The pressure is varied until the change in volume per atom of HgTe (rock salt), calculated with WC in GPAW, lies within 0.30 % of −2.22 %. Calculations are available only at 1, 2, 3 and 4 GPa.

A first run at 3 GPa yields −4.37 %. The result lies below the target, and one run cannot tell which way to move. Trying 2 GPa gives −3.04 %. A straight line through the last two runs reaches the target at about 1.4 GPa. The nearest available setting, 1 GPa, gives −1.60 %. The target of −2.22 % falls between the results for the adjacent settings 1 GPa and 2 GPa, and neither is within the tolerance. Interpolation gives about 1.4 GPa. Of the settings available, 1 GPa is closest, with −1.60 %.